This search covers 13 arsenic-doped crystals. The target change in volume per atom is 1.068 %, with a tolerance of 0.080 %. One candidate at a time is calculated with MACE-MPA-0+D3(BJ), using MACE.

For each candidate, earlier calculations provide the distance to the site's neighbours. The table collects these values.

| candidate | crystal structure | defect | mean distance to neighbours (Å) |
|---|---|---|---|
| Sb2S3 | C2/m | As-doped, cell of 30 atoms | 2.695 |
| NbAlO4 | C2/m | As-doped, cell of 48 atoms | 2.466 |
| ZrHfSe4 | P-3m1 | As-doped, cell of 24 atoms | 2.630 |
| WSeS | P-6m2 | As-doped, cell of 36 atoms | 2.534 |
| PtSnS4 | C2/m | As-doped, cell of 36 atoms | 2.567 |
| SiS2 | Ibam | As-doped, cell of 36 atoms | 2.341 |
| ZrTiS4 | P-3m1 | As-doped, cell of 24 atoms | 2.746 |
| SnSeS | P3m1 | As-doped, cell of 27 atoms | 2.722 |
| Mo2Se3S | P3m1 | As-doped, cell of 24 atoms | 2.540 |
| TiSn2SeS5 | P3m1 | As-doped, cell of 36 atoms | 2.655 |
| WS2 | P6_3/mmc | As-doped, +2.4% biaxial strain in the (0001) plane, cell of 24 atoms | 2.551 |
| Hf2SeS3 | P3m1 | As-doped, cell of 24 atoms | 2.636 |
| SbSI | Pnma | As-doped, cell of 24 atoms | 2.720 |

Within arsenic-doped crystals, crystals with a larger distance to the site's neighbours mostly show a smaller change in volume per atom. This comes from earlier results. It guides which candidate we try.

As-doped Mo2Se3S is the first candidate. It gives a change in volume per atom of -0.740 %. This result is too low. A crystal with a smaller distance to the site's neighbours is tried next. That is As-doped NbAlO4, with a distance to the site's neighbours of 2.466 Å. It gives 0.796 %. The value is too low. We therefore choose a crystal with a smaller distance to the site's neighbours. That crystal is As-doped SiS2, with 2.341 Å. It gives 1.119 %. The result lies within the tolerance. So this is the crystal sought.